## Crystals of space group Fd-3m screened for transverse speed of sound

The task is to find which of 10 crystals of space group Fd-3m has a transverse speed of sound of 3.728 km/s, within 0.100 km/s. The transverse speed of sound is calculated for one candidate at a time with PBE in the unnamed code. Values of volume per atom for each candidate, from earlier calculations, are listed below.

| candidate | volume per atom (Å³) |
|---|---|
| LiReO4 | 14.3 |
| Co | 11.5 |
| TiNbN2 | 10.2 |
| Ni | 11.5 |
| AgSbO3 | 14.2 |
| SnSe2 | 28.2 |
| CsSe2O6 | 13.7 |
| TaAgO3 | 14.6 |
| Si3N4 | 8.4 |
| VAgO3 | 12.4 |

For crystals of space group Fd-3m, earlier results indicate that a larger volume per atom mostly goes with a lower transverse speed of sound. The next candidate is chosen on this basis.

The search starts with CsSe2O6, which gives 3.952 km/s. Above target. Next is LiReO4, with a larger volume per atom (14.3 Å³). Result: 1.451 km/s. The result falls short of the target. The next candidate has a smaller volume per atom: AgSbO3 (14.2 Å³), which gives 3.067 km/s. The three runs completed do not yield the wanted crystal. Taken together with the search rule, they bound its volume per atom between 13.7 Å³ and 14.2 Å³. None of the candidates not yet computed has a volume per atom in that interval, so the search stops here. The closest result was CsSe2O6's, at 3.952 km/s.